At which biaxial strain in the (10-10) plane does the volume per atom of MoP (WC type) reach 14.9 Å³, within 0.1 Å³? We answer this with a series of PBEsol calculations in the unnamed code. Runs were possible at 0, +1.5, +3 and +4.5 % and at no other settings, which limits the question to these points.

At 0 %, the initial run gives 14.1 Å³. The value so far was too low. Because stretching a crystal usually gives it more volume, the next run used +3 %, which gave 14.6 Å³. Drawing a straight line through the last two results places the target near +4.8 %. The run at +4.5 %, the nearest possible setting, gives 14.9 Å³. That is close enough to the target of 14.9 Å³, and the search is complete after three runs.

Each run described in this section appears in the table below, arranged in the order in which it was made.

| strain (%) | volume per atom (Å³) |
|---|---|
| 0 | 14.1 |
| 3 | 14.6 |
| 4.5 | 14.9 |